## Solution sheet: minimum optical phonon frequency of crystals of four elements

We look for a crystal with a minimum optical phonon frequency of 32.93 cm⁻¹, allowing 3.00 cm⁻¹. There are 10 candidates, all crystals of four elements. The calculations use PET-OMat-S in UPET, one candidate at a time. The table below gives the bulk modulus for each candidate. The values come from earlier calculations.

\begin{tabular}{lrr}
\hline
candidate & structure & bulk modulus (GPa) \\
\hline
TiTa2VB4 & P2/m & 217.9 \\
TiZnIn2N4 & P-6m2 & 134.4 \\
TiNbAl3Co3 & P-4m2 & 146.8 \\
VFeNi3Pt3 & P-4m2 & 204.5 \\
HfNbAlC & P-3m1 & 143.9 \\
TiMoHN & R3m & 247.2 \\
VMo4Si2Ge & I4/mcm & 218.7 \\
Al3NiCuRu & P3m1 & 155.0 \\
ZrWMo2Si4 & Pmm2 & 169.3 \\
GaIn3Sb3As & Cm & 41.2 \\
\hline
\end{tabular}

Earlier results for crystals of four elements help here. In these, the minimum optical phonon frequency is mostly higher when the bulk modulus is higher.

First candidate: ZrWMo2Si4. Result: 56.17 cm⁻¹. The value is too high. A lower bulk modulus should help, so we try HfNbAlC (143.9 GPa). It gives 64.11 cm⁻¹. This is further from the target, not closer. So the bulk modulus is not the only factor. We go on with the search after HfNbAlC. We need a lower result, which points to a lower bulk modulus. TiZnIn2N4, with 134.4 GPa, gives 74.20 cm⁻¹. TiZnIn2N4 went the wrong way, against the rule of thumb. The bulk modulus alone does not decide the result. We continue. Since the value exceeds the target, GaIn3Sb3As is chosen next for its lower bulk modulus of 41.2 GPa. Result: 32.48 cm⁻¹. This crystal matches the target. The search ends.